The aim was to find the pressure for which Li3P (P6_3/mmc) has a band gap of 1.121 eV, to a tolerance of 0.020 eV. Calculations were carried out with r2SCAN in GPAW 26.7.0. Runs are available at 0, 3, 6, 9 and 12 GPa and at no other settings.

The first calculation, at 9 GPa, gave 0.823 eV. The value is too low, and one point alone does not indicate the direction of the trend. A second run at 3 GPa gave 1.007 eV.

The last two results, joined by a straight line, point to about -0.7 GPa. A calculation at the nearest available setting, 0 GPa, gave 1.110 eV. The result is within the tolerance, and no further runs were needed. In total the search took three runs.

The following table gathers every run mentioned in this section, arranged in the order in which each was made.

| pressure (GPa) | band gap (eV) |
|---|---|
| 9 | 0.823 |
| 3 | 1.007 |
| 0 | 1.110 |